Screening phosphorus-doped crystals by substitution energy

Using PBEsol in the unnamed code, we searched among 12 phosphorus-doped crystals for one whose substitution energy is 2.113 eV, allowing a deviation of 0.200 eV, and calculated the candidates one by one. Earlier calculations have already given the change in volume per atom for every candidate, and these values are collected in the following table.

| candidate | crystal structure | defect | change in volume (%) |
|---|---|---|---|
| Nb4WCN4 | P3m1 | P-doped, cell of 40 atoms | 2.074 |
| AlAs | wurtzite | P-doped, cell of 48 atoms | -0.462 |
| Sn2Pb5Se3S4 | C2 | P-doped, cell of 28 atoms | -0.666 |
| Zr2W2C3 | R3m | P-doped, cell of 28 atoms | 3.251 |
| Ta2NbC3 | Immm | P-doped, cell of 30 atoms | 2.995 |
| Mg3Zn2O5 | R-3m | P-doped, cell of 40 atoms | 4.491 |
| GaIn3GeTe5 | Imm2 | P-doped, cell of 30 atoms | -2.191 |
| Mg2CdO3 | P-3m1 | P-doped, cell of 24 atoms | 6.646 |
| GeTe2O6 | P2_1/c | P-doped, cell of 36 atoms | 3.089 |
| AlGa7N8 | Cm | P-doped, cell of 48 atoms | 2.633 |
| NbN | WC type | P-doped, cell of 36 atoms | 2.695 |
| Zn5HgSeS5 | P3m1 | P-doped, cell of 48 atoms | -0.020 |

Within phosphorus-doped crystals, earlier results show the change in volume per atom and the substitution energy rising together for the most part, with a larger change in volume per atom mostly meaning a higher substitution energy, and this informed the order of the search.

1. For P-doped Mg2CdO3, the first candidate, the substitution energy turned out to be 6.332 eV.
2. That was higher than wanted, so the search continued with P-doped AlGa7N8, which has a smaller change in volume per atom at 2.633 %. Its result was 2.295 eV.

This is the crystal that was sought, so the search ended here after two runs.